At which strain along [001] under uniaxial stress does the volume per atom of MgO (P4_2/mnm) come to 12.32 Å³, within 0.01 Å³? Calculations with LAK, run in VASP, are used to settle this. Calculations are limited to a fixed set of settings, namely -2, -1, 0, +1 and +2 %.

A first calculation at 0 % yields 12.38 Å³. It is known that stretching a crystal usually gives it more volume. With the value so far too high, the workflow continues on the side this indicates and calculates -1 %, which yields 12.35 Å³.

A straight line through the last two runs reaches the target at about -2.0 %. The nearest available setting is -2 %, which gives 12.32 Å³. The result is within the tolerance, so the workflow accepts it and stops the search.